On the choice of biaxial strain in the (110) plane that gives MoSi2 (I4/mmm) a desired volume per atom

For MoSi2 (I4/mmm), the aim is to find the biaxial strain in the (110) plane at which the volume per atom comes to 13.911 Å³ within 0.030 Å³. Calculations with PBE, carried out in VASP 6.6.1, settle the matter. Only the settings 0, +0.75, +1.5 and +2.25 % are open to calculation, which means that the value in question has to be located within this fixed set.

At +0.75 %, the starting point, the result is 13.759 Å³. It is known that stretching a crystal usually gives it more volume. With the current value too low, this fixes the side on which the search must continue, and the run with +1.5 % returned 13.928 Å³.

That is close enough to 13.911 Å³, so no further run is needed. An interpolation between the runs places the point of exactly 13.911 Å³ at about +1.425 %.